### Searching crystals of space group P422 for a chosen lattice parameter a

We search among 9 crystals of space group P422 for one with a lattice parameter a of 6.7633 Å within 0.0700 Å, computing one candidate after the other with MACE-MPA-0 in MACE 0.3.16. The table below lists the known mean atomic mass of each candidate.

| candidate | mean atomic mass (u) |
|---|---|
| ZrHfNb2O8 | 49 |
| ZrHfTi2Se8 | 83 |
| ZrHfTi2S8 | 52 |
| HfWTe8 | 138 |
| ZrHfTi2O8 | 41 |
| Mn2ZnIn8Cu | 96 |
| HfTi2MoO8 | 42 |
| Mn2In8NiCu | 96 |
| Mn2In8CuAu | 107 |

Earlier results on crystals of space group P422 guide the search. In that group, crystals whose mean atomic mass is higher mostly have a larger lattice parameter a. The first candidate is ZrHfTi2S8, and its lattice parameter a comes out as 6.2675 Å. The result falls short of the target. Next comes Mn2ZnIn8Cu, whose mean atomic mass is higher at 96 u, and it yields 6.7730 Å. This meets the target 6.7633 Å, so this crystal is the one we look for. The search ends after two runs.